Calculations with PET-OMat-S, carried out in UPET, are used to find the pressure at which BAsO4 (I-4) has a volume per atom of 11.48 Å³, to within 0.08 Å³. At settings other than 0, 2.5, 5 and 10 GPa, no runs could be done.

Starting at 0 GPa, one obtains 12.03 Å³. It is known that pressure lowers the volume per atom. With the current value too high, the search therefore moves to 2.5 GPa, where the result is 11.49 Å³. With this value the tolerance is met, and the search is complete.